Find the share of Sb replaced by P for which the volume per atom of GaSb (zinc blende) is 20.99 Å³, to within 0.50 Å³. The volume per atom comes from PBE calculations in VASP 6.6.1. The available settings are 0, 25, 50, 75 and 100 %. There are no runs at any other setting.

The first calculation, at 25 %, yields 27.50 Å³. Too high, and one run alone gives no direction. At 50 % the result is 25.16 Å³.

On a straight line through the last two results, the target sits at about 95 %. At 100 %, the nearest setting, we get 20.84 Å³. That is close enough to 20.99 Å³, within the tolerance, so the search ends after three runs.

Written out in one place, the runs above in the order they were made:

```
share replaced (%)	volume per atom (Å³)
25	27.50
50	25.16
100	20.84
```